Which of 13 crystals of space group Amm2 has a Debye temperature of 362 K, within 20 K? The Debye temperature is calculated for one candidate at a time with PET-MAD-S 1.6 in UPET. The mean atomic mass of each candidate is already known and is listed below:

| candidate | mean atomic mass (u) |
|---|---|
| AlB3SbP3 | 34.3 |
| MgRu6As2P2 | 76.6 |
| TiPN3 | 24.2 |
| Y2GaIn2As | 92.0 |
| Al2Ga2SbP3 | 51.0 |
| VInPb2O6 | 67.6 |
| TiVSi4 | 35.2 |
| Hf3Ti3Si4 | 79.1 |
| AlGa3Sb2P2 | 67.7 |
| Na4Ag2SbAs | 63.0 |
| Al4SbAsP2 | 45.8 |
| TaAlRu | 103.0 |
| SrCa3Zn2As4 | 63.8 |

Among crystals of space group Amm2, a higher mean atomic mass has mostly gone with a lower Debye temperature in earlier results, and the search uses this as a guide.

1. The first candidate is Y2GaIn2As, with a Debye temperature of 200 K.
2. That is too low, so a crystal with a lower mean atomic mass comes next: AlGa3Sb2P2, whose mean atomic mass is 67.7 u. It gives 322 K.
3. A linear estimate places the target at a mean atomic mass of about 59.7 u. The nearest candidate still available is Na4Ag2SbAs, with 63.0 u, and its result is 220 K.
4. The result for Na4Ag2SbAs moved away from the target, against the rule of thumb, so the mean atomic mass is not all that counts. The search continues. Since the value is too low, the search turns to a lower mean atomic mass, choosing Al4SbAsP2 (45.8 u). It gives 397 K.
5. By a linear estimate from the last two results, the target lies near a mean atomic mass of 49.2 u. The closest remaining candidate is Al2Ga2SbP3 (51.0 u), which gives 380 K.

With this result the target is met, and the search among the crystals is complete.